### A crystal with a target minimum direct gap from a set of crystals of space group R-3m

One candidate at a time, GLLB-SC calculations in GPAW 26.7.0 give the minimum direct gap of 14 crystals of space group R-3m, until one reaches 2.060 eV within 0.200 eV. The underlying structures come from a prior relaxation with PBEsol. Known values of the mean atomic mass for the candidates:

```
candidate  mean atomic mass (u)
KScO2                      29.0
Cu2O                       47.7
LiAgCl2                    46.4
AgBiS2                     95.2
Hf5SiN8                    73.8
LiSbTe2                    96.0
MgPbSe2                    97.4
HgPtF6                     63.7
LiAlO2                     16.5
Si5GeN8                    23.2
NaYSe2                     67.5
YTlTe2                    137.1
MgGeN2                     31.2
CdPbSe2                   119.4
```

The choice is guided by earlier results for crystals of space group R-3m: where the mean atomic mass is higher, the minimum direct gap is mostly smaller.

We start with HgPtF6, which gives 3.690 eV. Since the value exceeds the target, LiSbTe2 follows, with a higher mean atomic mass (96.0 u) and a result of 1.302 eV. A linear estimate from the last two results gives a mean atomic mass of about 85.7 u. The closest remaining candidate, AgBiS2 at 95.2 u, yields 1.953 eV. The result is within tolerance, and the search ends with this crystal after three runs.